# Selecting from crystals that contain rubidium by minimum direct gap

We searched 10 crystals that contain rubidium for a minimum direct gap of 1.65 eV within 0.20 eV, calculating one candidate at a time with optB88-vdW in VASP. Structures were relaxed beforehand with PBEsol.

Candidates and their mean atomic mass, known beforehand:

| candidate | structure | mean atomic mass (u) |
|---|---|---|
| CsRbTiF6 | P3m1 | 42 |
| CsRbHfF6 | P3m1 | 57 |
| CsRbSnF6 | P3m1 | 50 |
| Rb2K3Cl5 | C2/m | 47 |
| RbKPb2I6 | P4/mmm | 130 |
| Rb2PdCl4 | P4/mmm | 60 |
| Rb2Ge2I3Br3 | Cm | 94 |
| RbNaSeO4 | P-3m1 | 36 |
| RbPbI2Br | P4/mmm | 125 |
| CsRbZrF6 | P3m1 | 47 |

Earlier results for crystals that contain rubidium show that those with a higher mean atomic mass mostly have a smaller minimum direct gap, which guides the choice. First up is Rb2Ge2I3Br3: 0.59 eV. Since the value is too low, we pick Rb2PdCl4 with its lower mean atomic mass (60 u) and obtain 1.60 eV. This lies close enough to the target of 1.65 eV, which makes this crystal the answer.